## Selecting from crystals that contain aluminium by elastic constant C11

The goal is an elastic constant C11 of 80.5 GPa, within 6.0 GPa. We test 14 crystals that contain aluminium one by one, using PET-OMAD-S in UPET. Known values of volume per atom from earlier calculations:

```
candidate          volume per atom (Å³)
AlGa7Sb2As6 (R3)                   22.1
Sc3AlInN5 (R3m)                    10.9
Al2GaBiAs2 (P3m1)                  25.6
AlInBiAs (R3m)                     30.0
TiAl2Ru (F-43m)                    14.3
NaAlS2 (I-42d)                     22.3
Al2GaAsN2 (I-4m2)                  14.1
Ta3Al5 (P4/mmm)                    16.0
AlBSbP (P3m1)                      19.2
Sc3AlC (Pm-3m)                     17.8
Al4SbAsN2 (P-42m)                  16.5
Al3InP4 (P-4m2)                    21.6
Al3Ag (I4/mmm)                     16.4
Al6Cu3Ir (P3m1)                    14.8
```

Earlier results for crystals that contain aluminium show that a larger volume per atom mostly goes with a lower elastic constant C11. This guides the choice.

1. A first calculation, for Al6Cu3Ir, gives 199.9 GPa.
2. Since the value is too high, we try NaAlS2. Its volume per atom of 22.3 Å³ is larger. The result is 77.9 GPa.

The result is close enough to 80.5 GPa, so this is the crystal looked for.